Of 14 crystals of space group Amm2 that contain molybdenum, the aim was to identify one with a formation energy of −0.3090 eV/atom, to within 0.0300 eV/atom. The formation energy was obtained with PBE in VASP 6.6.1, candidate by candidate.

The table below gives the mean atomic mass of every candidate, which was known beforehand.

```json
[
  {"candidate": "CoCu2Mo", "mean atomic mass (u)": 70},
  {"candidate": "VMoO5", "mean atomic mass (u)": 32},
  {"candidate": "TiAl4Mo", "mean atomic mass (u)": 42},
  {"candidate": "Ta3Nb4W2Mo", "mean atomic mass (u)": 138},
  {"candidate": "TaMoSi2Ge2", "mean atomic mass (u)": 80},
  {"candidate": "TiMoSi4", "mean atomic mass (u)": 43},
  {"candidate": "AlFe4Mo10", "mean atomic mass (u)": 81},
  {"candidate": "W2MoSiC2", "mean atomic mass (u)": 86},
  {"candidate": "Li4Ru3MoP4", "mean atomic mass (u)": 46},
  {"candidate": "TaCo5IrMo", "mean atomic mass (u)": 95},
  {"candidate": "Nb3Mo2CN4", "mean atomic mass (u)": 54},
  {"candidate": "Mo2SiGe3", "mean atomic mass (u)": 73},
  {"candidate": "Fe4RuMo10", "mean atomic mass (u)": 86},
  {"candidate": "TaNb2WMo", "mean atomic mass (u)": 129}
]
```

For crystals of space group Amm2 that contain molybdenum, a higher mean atomic mass had mostly coincided with a higher formation energy in earlier results, so candidates were selected with this in mind.

The calculation for TaNb2WMo, the first candidate, gave −0.0912 eV/atom. The result was too high. A candidate with a lower mean atomic mass was therefore chosen, TaCo5IrMo at 95 u, and it gave −0.2037 eV/atom. A linear estimate from the last two results put the target near a mean atomic mass of 63 u. The closest remaining candidate was CoCu2Mo (70 u), which gave 0.2330 eV/atom. The result for CoCu2Mo moved away from the target, against the rule of thumb, which showed that the mean atomic mass was not all that mattered. The search was continued. Since the result was too high, the next candidate was chosen with a lower mean atomic mass. This was TiAl4Mo (42 u), which gave −0.3004 eV/atom. This crystal therefore matched the target of −0.3090 eV/atom, and the search was complete after four runs.